Determination of the biaxial strain in the (100) plane at which AlCuPt2 (P4/mmm) attains a target in-plane stress

The biaxial strain in the (100) plane at which the in-plane stress of AlCuPt2 (P4/mmm) reaches -1.1 GPa, within 0.2 GPa, was sought by calculations at the EAM level with LAMMPS 22 Jul 2025. For this search, computations are limited to the settings -1, -0.5, +0.5 and +1 %.

Initially, +1 % was used, and 1.8 GPa was obtained. A value that is too high has been obtained up to this point. Since more stretching needs more tensile stress, the setting -0.5 % is selected next, and the result is -1.0 GPa. This lies within the tolerance, and the search is ended.